At which pressure does VC (rock salt) have a volume per atom of 8.44 Å³? A deviation of up to 0.03 Å³ is accepted. The search uses PET-MAD-S 1.6 calculations run in UPET 0.3.1. Calculations can be performed at 0, 5, 10, 15 and 20 GPa and at no other setting.

Run 1: 0 GPa. Result: 8.90 Å³. The current value is too high. It is known that pressure lowers the volume per atom. The next setting is chosen on that basis. The run uses 5 GPa. It gives 8.73 Å³. Drawing a straight line through the last two runs puts the target at about 13.5 GPa. The run is made at 15 GPa, as close as possible. It gives 8.45 Å³. The target of 8.44 Å³ is met within the tolerance. The search stops here.

The table below lists all runs described above, in the order in which they were made.

```
pressure (GPa)  volume per atom (Å³)
0                               8.90
5                               8.73
15                              8.45
```